# Determination of the pressure that yields a prescribed volume per atom in MgZn3S4 (Pm-3m)

For MgZn3S4 (Pm-3m), the pressure giving a volume per atom of 15.34 Å³ within 0.06 Å³ is searched for, using PBEsol as implemented in VASP 6.6.1. The settings considered here are restricted to 0, 2.5, 5, 7.5 and 10 GPa.

An initial run is made at 7.5 GPa and results in 15.13 Å³. It is known that pressure lowers the volume per atom. With the current value too low, the calculation was therefore repeated at 2.5 GPa, which yielded 15.80 Å³.

A linear estimate from the last two runs places the target near 5.9 GPa. The closest setting available is 5 GPa, and it yields 15.45 Å³. No setting was found that meets the target. The results for 5 GPa and 7.5 GPa, which are adjacent, enclose 15.34 Å³, yet both lie outside the tolerance. The nearest value, 15.45 Å³, is obtained with 5 GPa, and a straight line between the two results reaches the target at roughly 5.9 GPa.